We search 10 crystals that contain vanadium for a Young's modulus of 211 GPa, allowing a tolerance of 10 GPa. Each candidate is treated individually with UPET 0.3.1 at the PET-OMat-S level.

The following table gives the formation energy of the candidates, taken from previous calculations.

| candidate | structure | formation energy (eV/atom) |
|---|---|---|
| VAlC2 | R3m | 0.1427 |
| V5W2N7 | P-6m2 | −0.9781 |
| VMn5Co4 | P4/mmm | −0.0745 |
| Nb2VCN2 | Amm2 | −0.8370 |
| MgVN2 | P6_3/mmc | −0.9966 |
| ZrHfV4H8 | I-4 | −0.3315 |
| VCoSi2 | P4/mmm | −0.3412 |
| V4CN3 | Pm-3m | −0.8950 |
| VCr5Co4 | P4/mmm | 0.1236 |
| HfTi2V2Si3 | Pmmm | −0.3925 |

As earlier results for crystals that contain vanadium show, candidates whose formation energy is higher usually have a Young's modulus that is lower. The search is steered by this trend. For the first candidate, VAlC2, the calculation yields 151 GPa. The result being too low, the search proceeds to VMn5Co4, whose formation energy of −0.0745 eV/atom is lower. It returns 215 GPa. This crystal is therefore the one sought, and the search ends after two runs.